Using MACE with MACE-MPA-0, I determine which of 10 crystals that contain phosphorus has a maximum zone-centre phonon frequency without LO shift of 201 cm⁻¹, to within 2 cm⁻¹, by calculating one candidate after another.

From earlier calculations I already have the mean nearest-neighbour distance for every candidate:

| candidate | mean nearest-neighbour distance (Å) |
|---|---|
| KIn2PC (P4mm) | 2.5374 |
| In4SbAsP2 (P-4m2) | 2.6463 |
| MgCd2AsP (P3m1) | 2.7264 |
| Y2Sc2AlInP6 (P2/m) | 2.7006 |
| NiMoP2 (P6_3/mmc) | 2.3313 |
| Al6Sb2As3P (P3m1) | 2.6351 |
| Rh2P (antifluorite) | 2.3911 |
| ScNiP (half-Heusler) | 2.4460 |
| Zr3Sn3P5N3 (P-6) | 2.2396 |
| ScCu2PS2 (I4/mmm) | 2.4167 |

Earlier results for crystals that contain phosphorus show that those with a larger mean nearest-neighbour distance mostly have a lower maximum zone-centre phonon frequency without LO shift. I use this to guide the choice of the next candidate.

I begin with Y2Sc2AlInP6 and obtain a maximum zone-centre phonon frequency without LO shift of 328 cm⁻¹. The last value is too high. I continue with MgCd2AsP, whose mean nearest-neighbour distance of 2.7264 Å is larger, and get 202 cm⁻¹. The target of 201 cm⁻¹ is met by MgCd2AsP, with 202 cm⁻¹. This concludes the search after two runs.